The target is a volume per atom of 13.464 Å³ for SrRu2O6 (P-31m). A deviation of up to 0.020 Å³ is acceptable. We change the biaxial strain in the (0001) plane and calculate with HSE06 in VASP. Keep in mind that only a few settings are available. They are -4.5, -3, -1.5 and 0 %.

First we try 0 %. We obtain 13.593 Å³. The current value is too high. Here the physics helps, since stretching a crystal usually gives it more volume. The next setting is therefore -3 %. It gives 13.318 Å³. Draw a straight line through the last two runs. It reaches the target at about -1.4 %. The nearest available setting is -1.5 %, which gives 13.455 Å³. This value lies within the tolerance. The search ends after three runs.